Among 13 films with (11-20) faces that contain silicon, one with an ionisation energy of 4.627 eV ± 0.040 eV is sought. Each candidate is calculated in turn, using r2SCAN in VASP 6.6.1. Previously calculated band gaps of the candidates are as follows.

```
candidate,crystal structure,film,band gap (eV)
TiSi3C4(11-20),P3m1,7.8 Å,1.0
SiGe2C(11-20),P3m1,3.5 Å,0.2
Si3GeSn2(11-20),P3m1,"6.1 Å, H-capped",1.6
SiGe(11-20),wurtzite,"11.9 Å, H-capped",1.4
GaSiO3(11-20),P-31m,7.0 Å,3.8
Si(11-20),R-3,"11.7 Å, H-capped",0.8
Si4GeSn(11-20),P3m1,"6.1 Å, H-capped",1.7
ZnSiN2(11-20),P3m1,4.6 Å,1.4
Si3Ge2Sn(11-20),P3m1,"4.0 Å, H-capped",2.3
CdSiSbN(11-20),P3m1,9.8 Å,1.0
SiC(11-20),wurtzite,"7.7 Å, H-capped",3.5
Si2GeSn(11-20),R3m,"8.3 Å, H-capped",1.4
Si5Sn(11-20),P3m1,"6.0 Å, H-capped",1.7
```

Guide for the choice: in earlier results on films with (11-20) faces that contain silicon, those with a larger band gap mostly had a higher ionisation energy.

Si4GeSn(11-20) is calculated first: 4.937 eV. Above target. SiGe(11-20), whose band gap is smaller at 1.4 eV, gives 4.602 eV. This crystal satisfies the search for 4.627 eV. Total: two runs.